The mean nearest-neighbour distance of crystals of four elements compared with a target value

Which of 12 crystals of four elements has a mean nearest-neighbour distance of 2.3366 Å, within 0.0300 Å? The mean nearest-neighbour distance is calculated for one candidate at a time, with PBE in GPAW.

For all candidates, the mean atomic mass is known beforehand. The values are listed below.

| candidate | structure | mean atomic mass (u) |
|---|---|---|
| BaCuIrAs2 | I-4m2 | 108.59 |
| ZrHf2SnO8 | I-42m | 57.91 |
| TiMn2Co4Sb | P4/mmm | 64.40 |
| Ga3In3SbAs5 | Pm | 87.50 |
| BaNaIn3P4 | P-43m | 69.85 |
| MgZn5Cd2Se8 | P3m1 | 75.49 |
| NbSi2Ge2C | P3m1 | 51.06 |
| HfGe2SnO8 | I-4m2 | 47.54 |
| KScTi2O6 | I-42m | 27.58 |
| Hf2TiRuN4 | Pmmm | 70.24 |
| Ti2Pt2SiGe | R3m | 97.77 |
| BaNi2GePb | I4mm | 106.91 |

Among crystals of four elements, a higher mean atomic mass has mostly been found together with a larger mean nearest-neighbour distance in earlier results, and the selection was guided accordingly.

First, Hf2TiRuN4 is calculated, giving a mean nearest-neighbour distance of 2.1909 Å. With the result too low, Ga3In3SbAs5 is taken next, as its mean atomic mass of 87.50 u is higher. It gives 2.5716 Å. The straight line through the two latest results indicates a mean atomic mass of about 76.85 u. Among those left, MgZn5Cd2Se8, at 75.49 u, is nearest. It yields 2.5157 Å. Outcome of the search: no match found. The interval from 70.24 u to 75.49 u in mean atomic mass was pointed to by the data and by the selection rule, and no untried candidate is located there. The closest value, 2.1909 Å, belongs to Hf2TiRuN4.